# Thickness of a film with (11-20) faces as a handle on the surface energy of InAlN2 (P3m1)

For InAlN2 (P3m1), we want the thickness of a film with (11-20) faces that gives a surface energy of 1.71 J/m² within 0.01 J/m². Calculations with PET-MAD-S 1.6 in UPET 0.3.1 settle this. Keep in mind that runs can be done only at 5, 6.6, 8.3 and 9.9 Å.

We start at 8.3 Å and obtain 1.56 J/m².

The value is below the target. Since one run gives no direction, we try 6.6 Å next, which gives 1.57 J/m².

That moved toward the target but not far enough. The next run, at 5 Å, gives 1.71 J/m².

This meets the target of 1.71 J/m² within the tolerance, so no further runs are needed. In total the search took three runs.